## Identification of a crystal with a given electronic permittivity from among crystals that contain selenium

Among 9 crystals that contain selenium, one is sought whose electronic permittivity equals 6.60 within 0.08. The candidates are calculated one after the other with r2SCAN in the unnamed code. Earlier calculations provide the band gap for every candidate, as shown below.

| candidate | structure | band gap (eV) |
|---|---|---|
| ZnSe | zinc blende | 1.9 |
| Mg2GaAgSe4 | I-42m | 2.0 |
| Na3SbSeS3 | R3m | 2.2 |
| In2Se3 | Cc | 1.5 |
| TaCu3Se2S2 | Cmm2 | 1.9 |
| Na2SeO4 | Fddd | 4.4 |
| ZnSe | wurtzite | 1.9 |
| Th2SeN2 | I4/mmm | 2.3 |
| Zn4SeS3 | P-43m | 2.4 |

The choice is guided by earlier results for crystals that contain selenium: where the band gap is larger, the electronic permittivity mostly takes a smaller value. Starting with ZnSe (zinc blende), the calculated electronic permittivity is 6.41. The value is too low. Taking In2Se3 next, whose band gap is 1.5 eV and thus smaller, gives 6.61. This lies within the tolerance, and the crystal is accordingly the one sought.